Which of 13 crystals that contain arsenic has an elastic constant C33 of 128.17 GPa, within 9.00 GPa? I calculate the elastic constant C33 with PET-OMAD-S in UPET 0.3.1, one candidate at a time. The table shows the mean nearest-neighbour distance of the candidates, taken from earlier calculations.

\begin{tabular}{lr}
\hline
candidate & mean nearest-neighbour distance (Å) \\
\hline
Nb2AsC (P6\_3/mmc) & 2.3248 \\
NbAs (WC type) & 2.6118 \\
In6Sb4AsP (P3m1) & 2.7048 \\
Al3Ga2As5 (R3m) & 2.4550 \\
Ca4As2O (I4/mmm) & 2.5484 \\
Al5Sb4As (R3m) & 2.6001 \\
GaIn3As3P (R3m) & 2.5472 \\
BaZnAsF (P4/nmm) & 2.5926 \\
Ga3In2AsN6 (P3m1) & 1.9917 \\
AlGa3SbAs3 (P3m1) & 2.4774 \\
Zr3As (P6\_3/mmc) & 2.9761 \\
Ga2In3AsN6 (P3m1) & 2.0158 \\
In3SbAsP (P3m1) & 2.6251 \\
\hline
\end{tabular}

Earlier results on crystals that contain arsenic link a larger mean nearest-neighbour distance to a lower elastic constant C33 in most cases, and I rely on that when picking candidates. For Ca4As2O, the first crystal I calculate, the result is 111.02 GPa. Since the value is too low, I choose a crystal with a smaller mean nearest-neighbour distance, namely AlGa3SbAs3 at 2.4774 Å. Its result is 127.63 GPa. So this is the crystal the search was after, and I stop here.